The task was to find the strain along [010] under uniaxial stress that brought the volume per atom of ZnGa2In2CuO8 (Pm) to 11.633 Å³, within 0.005 Å³. Calculations were done with PBEsol in VASP. The available runs covered -2, -1, 0, +1 and +2 % and no other settings.

A first run at 0 % gave 11.662 Å³. The result so far was too high. It is known that stretching a crystal usually gives it more volume, so -1 % was chosen next and gave 11.635 Å³. It was within the tolerance, so the search stopped there.